### Which of the crystals that contain phosphorus reaches a given density

The question here is which of 10 crystals that contain phosphorus reaches a density of 2.27 g/cm³, within 0.10 g/cm³. Candidates are calculated one after the other with PBE+D3(BJ), using VASP. For every candidate, the mean atomic mass is already known. It is given in the following table.

```
candidate  structure  mean atomic mass (u)
B6PN5           Amm2                  13.8
B8AsPN6         Pmm2                  17.3
P2Se5           Fdd2                  65.3
Al2PCl        Pmn2_1                  30.1
VAgP2Se6          C2                  69.5
In2PTe          Imma                  97.1
ScCuPCl          R3m                  43.7
SrHgPBr         Pmm2                  99.8
P2Se3           C2/m                  59.8
Al2B4PN5       P-3m1                  16.5
```

Among crystals that contain phosphorus, earlier results suggest that a higher mean atomic mass mostly goes with a higher density. The search uses this to choose the next candidate.

P2Se3 is calculated first, with a result of 4.71 g/cm³. That is above the target. The next candidate therefore has a lower mean atomic mass: B6PN5, at 13.8 u, which gives 2.29 g/cm³. It matches the target of 2.27 g/cm³, so the search ends here.